The aim is to find the strain along [001] under uniaxial stress that brings the uniaxial stress of AlGa2N3 (Immm) to −1.4 GPa, within 0.2 GPa. This is done by a sequence of calculations with CHGNet 0.3.0 in the chgnet package. The settings open to calculation are restricted to -1, -0.5, +0.5 and +1 %.

The starting point is +0.5 %, for which 0.8 GPa is found.

Because the current result is too high and more stretching needs more tensile stress, the search proceeds to −0.5 %. The value found there is −0.8 GPa.

If the last two runs are joined by a straight line, the target is reached at about −0.87 %. The nearest setting that can be used is −1 %, where the value is −1.4 GPa.

With this result the target of −1.4 GPa is reached within the tolerance, and the search is ended.